Which of the crystals of four elements reaches a target maximum zone-centre phonon frequency without LO shift

Using PBEsol in the unnamed code, we calculate the maximum zone-centre phonon frequency without LO shift of 15 crystals of four elements one after another until one reaches 433 cm⁻¹ within 20 cm⁻¹. Earlier calculations report the bulk modulus of all candidates, and the table below summarises these values.

| candidate | structure | bulk modulus (GPa) |
|---|---|---|
| ZrTa3Al2C2 | P3m1 | 185.9 |
| WMoSi2Ge2 | P4/mmm | 205.1 |
| HfNbV2N4 | P3m1 | 316.6 |
| AlGaCdSe4 | I-4 | 36.9 |
| Sr2ScNbO6 | P4/mmm | 161.6 |
| Cd3HgTe3S | Pmm2 | 44.5 |
| In7Sb2As4P | R3m | 52.0 |
| ZnCd5Te4Se2 | P3m1 | 45.1 |
| HfTa2CN2 | P3m1 | 320.7 |
| MgBe3SeS3 | R3m | 77.9 |
| Hf2TaC2N | P3m1 | 283.1 |
| ZrNbMo2N4 | P4/mmm | 323.2 |
| AlInAsP | Pmm2 | 69.9 |
| CaCdBiF | P4/nmm | 46.8 |
| Al2Cu2TeS3 | C2 | 79.8 |

For crystals of four elements, earlier results link a higher bulk modulus to a higher maximum zone-centre phonon frequency without LO shift in most cases, which directs the search.

For Cd3HgTe3S, the first candidate, we obtain a maximum zone-centre phonon frequency without LO shift of 260 cm⁻¹. The value falls short of the target, and we choose Sr2ScNbO6, whose bulk modulus is higher at 161.6 GPa. It gives 784 cm⁻¹. The straight line through the last two results meets the target at a bulk modulus of about 83.2 GPa, so Al2Cu2TeS3, with 79.8 GPa, comes next. It gives 421 cm⁻¹. This crystal meets the requirement, and no further candidates need checking.